Question: which number of layers brings the band gap of MgBr2 (CdI2 type) to 5.39 eV, within 0.02 eV? We use r2SCAN+D3(BJ) calculations in VASP to find out. The crystal structures were relaxed beforehand with another method, PBE+D3(BJ). Pick the setting from this list: 1, 2, 3 and 4 layers. Other values cannot be run.

Run 1 is at 1 layer. We get 5.75 eV. The result of the first run, at an end setting, is too high. This leaves settings on one side only. So 2 layers is the next choice. It gives 5.55 eV. The step helped, but not enough. The next run is further on, at 4 layers. It gives 5.39 eV. That meets the target of 5.39 eV. No more runs are needed.

All runs are collected in the following table, in the order in which they were made.

<table>
<tr><th>layers</th><th>band gap (eV)</th></tr>
<tr><td>1</td><td>5.75</td></tr>
<tr><td>2</td><td>5.55</td></tr>
<tr><td>4</td><td>5.39</td></tr>
</table>